Target: density of AlNi (CsCl type) equal to 6.0 g/cm³ (tolerance 0.2 g/cm³). Varied: share of Al replaced by In. Method: PBEsol, Quantum ESPRESSO 7.5. Calculations are available only at 0, 33.3, 66.7 and 100 %.

A first calculation at 66.7 % gives 8.6 g/cm³.
Since the result exceeds the target and one run cannot show the trend, 100 % is tried next. Result: 9.6 g/cm³.
The value moved away from the target, so the search turns to 33.3 %. It gives 7.4 g/cm³.
The last step moved in the right direction but not far enough. The next run, at 0 %, gives 6.1 g/cm³.
This value meets the target within the tolerance, and the search is finished after four runs.